I searched 14 crystals of space group F222 for a formation energy of -0.37 eV/atom, allowing 0.03 eV/atom. The calculations were made with PBEsol in Quantum ESPRESSO, one candidate after another. The table below lists the mean atomic mass of each candidate, which was known beforehand:

| candidate | mean atomic mass (u) |
|---|---|
| ScTaGe4 | 86.07 |
| TiVSi4 | 35.19 |
| TiTaSi4 | 56.86 |
| ScNbSi4 | 41.70 |
| ScVGe4 | 64.40 |
| TiNbSi4 | 42.19 |
| Zn2CuAuSi2 | 74.57 |
| Mn4ZnCdO8 | 37.54 |
| Cd2CuAuSi2 | 90.25 |
| Mg2ZnCd2Ni | 66.25 |
| ScVAl2Sb2 | 65.56 |
| HfTiSi4 | 56.45 |
| TiWSi4 | 57.34 |
| ZrTiSi2Ge2 | 56.75 |

Among crystals of space group F222, a higher mean atomic mass has mostly gone together with a higher formation energy in earlier results, and this guided the search. The first candidate was ScNbSi4, for which the formation energy came out as -0.57 eV/atom. That is too low, so I took a crystal with a higher mean atomic mass next: HfTiSi4, with a mean atomic mass of 56.45 u. It gave -0.61 eV/atom. The result for HfTiSi4 moved away from the target, against the rule of thumb, so the mean atomic mass is evidently not all that counts. I continued the search nonetheless. As the value was too low, I moved to ScVAl2Sb2, whose mean atomic mass of 65.56 u is higher. It gave -0.21 eV/atom. A linear estimate from the last two results gives a mean atomic mass of about 61.92 u. The closest remaining candidate is ScVGe4, with 64.40 u, which gave -0.37 eV/atom. This is the crystal sought. The search took four runs in total.